**The strain along [0001] under uniaxial stress at which Co2Pd (CdI2 type) reaches a target volume per atom**

We search for the strain along [0001] under uniaxial stress that sets the volume per atom of Co2Pd (CdI2 type) to 12.511 Å³ within 0.010 Å³. Each run uses PET-OMat-S in UPET 0.3.1. Calculations are available only at -1.5, -0.75, 0, +0.75 and +1.5 %.

The first run, at +0.75 %, gives 12.613 Å³. The result to date is too high. The next step follows from the fact that stretching a crystal usually gives it more volume. Setting −0.75 % gives 12.509 Å³.

This is within the tolerance, so no further run is needed. Interpolating the runs, we estimate that −0.721 % would give exactly 12.511 Å³.